Question for this entry: at which biaxial strain in the (0001) plane does the strain normal to the plane of LaYAl2O6 (R32) come to −0.90 % (within 0.09 %)? I answer it with PBE runs in Quantum ESPRESSO. For this, I am restricted to runs at -2, -1, +1 and +2 %.

The first run, at −1 %, gives 0.48 %.

Result is too high. From physics, a crystal that is stretched in a plane usually gets thinner across it. Next I ran +2 %, and it gave −0.90 %.

Done. +2 % gives −0.90 %, close enough to −0.90 %.